**Minimum direct gap of GaAlN2 (P3m1) as a function of biaxial strain in the (0001) plane**

The question is which biaxial strain in the (0001) plane brings the minimum direct gap of GaAlN2 (P3m1) to 2.413 eV, within 0.030 eV. It is answered by PBEsol calculations carried out with VASP. Runs are available at 0, +1.5, +3 and +4.5 % and at no intermediate or further settings.

The first run, at 0 %, gives 2.740 eV. With the first run at the edge of the range giving too high a value, the search could only move in one direction. +3 % was therefore used next and gave 2.400 eV. This meets the target within the tolerance. The search stops here, with two runs made in total. The interpolated setting that gives exactly 2.413 eV is about +2.89 %.